Which of 11 crystals of space group I-42d that contain sulfur has an effective electron mass of 0.386 mₑ, within 0.010 mₑ? The effective electron mass is calculated with r2SCAN in VASP 6.6.1, one candidate at a time. Earlier calculations give the minimum direct gap of each candidate:

```
candidate  minimum direct gap (eV)
NaInS2                         2.5
ZnBeS2                         3.6
AgGaS2                         1.5
CaLa2S4                        2.6
Ga2GeS                         1.1
B2CS                           1.6
Al2CS                          2.1
NaGaS2                         3.3
SnS2                           2.4
GaCuS2                         1.3
InAgS2                         0.8
```

In earlier results for crystals of space group I-42d that contain sulfur, minimum direct gap and effective electron mass mostly rise together. A candidate with a larger minimum direct gap is therefore expected to have a larger effective electron mass.

The first candidate is NaGaS2, with an effective electron mass of 0.309 mₑ. Below the target. ZnBeS2 has a larger minimum direct gap, 3.6 eV, and gives 0.392 mₑ. This crystal meets the target of 0.386 mₑ, and the search ends after two runs.